Which of 16 crystals of space group R3 has a Young's modulus of 84.33 GPa, within 6.00 GPa? To find out, we run SevenNet-l3i5 calculations in SevenNet 0.13.0, one candidate per run. We can write down the mean nearest-neighbour distance for each candidate, since earlier calculations already give it:

\begin{tabular}{lr}
\hline
candidate & mean nearest-neighbour distance (Å) \\
\hline
TiAl2GaO6 & 1.918 \\
BaHfFe2O6 & 2.058 \\
Ca2MgZn3O6 & 2.030 \\
ScGaBi2O6 & 2.079 \\
Zn2GeSnO6 & 1.968 \\
Li2TaNbO6 & 1.950 \\
TiAlGa2O6 & 1.934 \\
ScFeBi2O6 & 2.097 \\
Mg2Zn3CdO6 & 2.011 \\
Ga3InO6 & 1.975 \\
Zn6Se5S & 2.436 \\
Ni4Si3Ge & 2.361 \\
ZrTiMn2O6 & 2.011 \\
La3ScO6 & 2.231 \\
ScFe2RuO6 & 2.019 \\
NaNb2AgO6 & 2.021 \\
\hline
\end{tabular}

Because earlier results for crystals of space group R3 show a larger mean nearest-neighbour distance mostly paired with a lower Young's modulus, the mean nearest-neighbour distance guides which candidate to try.

1. Our first calculation is for ScFe2RuO6, which comes to 127.94 GPa.
2. The result exceeds the target, and the search turns to a larger mean nearest-neighbour distance. The choice is ScFeBi2O6, at 2.097 Å, which yields 119.55 GPa.
3. From a straight line through the last two results, we'd want a mean nearest-neighbour distance around 2.424 Å. That points to Zn6Se5S (2.436 Å), with a result of 59.96 GPa.
4. The result lies below the target. The next candidate therefore has a smaller mean nearest-neighbour distance, namely Ni4Si3Ge at 2.361 Å, and gives 82.84 GPa.

That matches 84.33 GPa, so the search ends here after four runs.